Which of 12 films with (010) faces has an ionisation energy of 6.624 eV, within 0.070 eV? We calculate the ionisation energy for one candidate at a time, with HSE06@PBE in GPAW 26.7.0. The geometries are those relaxed with PBE, not with the method used for the values.

The table below shows the band gap for each candidate, taken from earlier calculations.

```
candidate            crystal structure                   film  band gap (eV)
Zn3Te2S(010)                        Cm                 12.6 Å          2.213
AlGaInP3(010)                     Imm2                  4.0 Å          2.463
ZnGeN2(010)                     Pna2_1                 16.2 Å          2.839
ZnCdHgS3(010)                       Cm                  8.1 Å          2.349
YInB2N4(010)                        Cm                  5.8 Å          1.887
Zn2Cd2Hg2Te3S3(010)                  –  9 Å, S at the surface          1.241
Ta2O5(010)                        Pmmn                  6.6 Å          3.741
Cd3Te2Se(010)                     Imm2                 13.8 Å          1.696
ZnCdHg2S4(010)                      Cm                  8.2 Å          2.072
NbBiO4(010)                       P2/c                 17.2 Å          3.924
Ga2Te3(010)                         Cc                 12.9 Å          1.184
Na3Ag2F5(010)                     Immm                  9.7 Å          3.337
```

The choice follows a trend from earlier results for films with (010) faces: a larger band gap mostly comes with a higher ionisation energy.

First we calculate YInB2N4(010). We get 5.153 eV.

The result lies below the target. The next candidate needs a larger band gap. We take Ta2O5(010) (3.741 eV) and get 6.843 eV.

The linear estimate gives a band gap of about 3.501 eV. Of the crystals left, Na3Ag2F5(010) lies nearest, at 3.337 eV. We get 6.603 eV.

That matches the target of 6.624 eV, and we stop here after three runs.